## Finding the pressure that gives Mn3Co3SbAsP (P-6) the wanted lattice parameter a

Task: find the pressure at which the lattice parameter a of Mn3Co3SbAsP (P-6) reaches 6.10 Å, within 0.01 Å. Each trial is a PET-OMat-S calculation in UPET. The settings that can be run are 0, 2.5, 5 and 7.5 GPa, and nothing in between.

Starting at 7.5 GPa, the result is 6.08 Å.

So far the result is too low, and it is known that pressure usually shortens the lattice parameters. The search therefore continues with 5 GPa and obtains 6.11 Å. Since this is within the tolerance, no further runs are needed. In total the search took two runs.